Screening crystals of space group P-6 by mean nearest-neighbour distance

Task: pick out, from 13 crystals of space group P-6, one with a mean nearest-neighbour distance of 1.7741 Å (within 0.0400 Å). The mean nearest-neighbour distance comes from PBE runs in VASP 6.6.1, one crystal per run. The mean atomic mass is already known for every candidate. It is listed below.

```
candidate    mean atomic mass (u)
La2I3Br3                   112.28
Pt6SiGe2                   149.31
CaHgSnSe3                   99.38
Ti3Ir3Si2Ge                 94.34
Y3Ag3Si2Pb                  94.86
SrHgPbSe3                  122.05
V3In3N8                     43.52
BaZnBO3F                    40.07
La3YCl12                    58.19
Co3Pd3Si2Ge                 69.43
Hf3Rh3Si2Ge                108.11
Ti6GaBSb                    54.39
Sr2Hg2TeC                  119.34
```

In crystals of space group P-6, mean atomic mass and mean nearest-neighbour distance mostly move together. Those with a higher mean atomic mass tend to have a larger mean nearest-neighbour distance. We choose with this in mind.

Our first choice is V3In3N8. The calculation gives 1.8592 Å. Too high. The next candidate should have a lower mean atomic mass. We take BaZnBO3F (40.07 u), which gives 1.7934 Å. That matches 1.7741 Å. The search ends after two runs.